The task is to find the strain along [100] under uniaxial stress at which the density of TiSn3O8 (Immm) reaches 6.120 g/cm³, within 0.006 g/cm³. Each run is a PBE calculation in GPAW 26.7.0. Runs are available only at the following settings: -4.5, -3, -1.5 and 0 %.

A first calculation at 0 % gives 6.108 g/cm³.

-3 % is chosen next because the value is too low and stretching a crystal usually lowers its density. The calculation returns 6.164 g/cm³.

The results at -3 % and 0 % lie on either side of the target. A run at -1.5 %, in between, gives 6.136 g/cm³.

Between -1.5 % and 0 % the result passes the target of 6.120 g/cm³, but both values stay outside the tolerance and no further setting is available. The best result is 6.108 g/cm³, at 0 %. A straight line through the two results reaches the target at about -0.6 %.